Among 11 films that contain fluorine, one with an ionisation energy of 5.2 eV (tolerance 0.2 eV) is wanted. Candidates are calculated singly with r2SCAN in the unnamed plane-wave code. The band gap of each candidate is known from earlier calculations:

```
candidate           crystal structure                     film  band gap (eV)
Ca6Pb4S5F10(11-20)                  –  10 Å, Pb at the surface           2.59
SrF2(110)                    fluorite                   10.4 Å           6.29
MoBiF6(10-10)                     R-3                    4.9 Å           1.98
KAlF4(100)                          –    7 Å, F at the surface           7.47
K2NaAlF6(110)                   Fm-3m                    5.7 Å           6.33
KAlBrF3(100)                        –   7 Å, Br at the surface           5.14
Li2VO2F(110)                     C2/m                    7.9 Å           0.64
Sr2NF(001)                      Fd-3m                   13.2 Å           1.20
LiCu2F5(001)                     Cmcm                   14.6 Å           0.79
LaOF(0001)                       R-3m                   20.1 Å           4.49
SrCa2F6(10-10)                  P-3m1                   10.2 Å           6.56
```

Earlier results for films that contain fluorine show that those with a larger band gap mostly have a higher ionisation energy. This guides the choice of the next candidate. We start with SrF2(110). Its ionisation energy comes out as 6.8 eV. Too high. The next candidate, LaOF(0001), has a smaller band gap of 4.49 eV and gives 5.8 eV. That is too high, so a crystal with a smaller band gap comes next: MoBiF6(10-10), with a band gap of 1.98 eV. It gives 5.4 eV. It is the crystal that was looked for, found after three runs.